Calculations with GPAW, using PBE, are employed to determine the pressure at which the band gap of TaAlO4 (P-4m2) equals 3.117 eV to within 0.008 eV. Calculations are, however, available only at 0, 4, 8, 12 and 16 GPa, so the answer must be drawn from these settings alone.

We begin at 0 GPa, which gives 2.998 eV.

4 GPa is taken next, because the first run, made at the outermost setting, returned a value that was too low and so left only one direction open. The value at 4 GPa is 3.042 eV.

A linear estimate from the last two points places the target near 10.8 GPa, so the next run is at 12 GPa, the closest setting available. It gives 3.120 eV.

With the target met to within the tolerance, nothing further is required.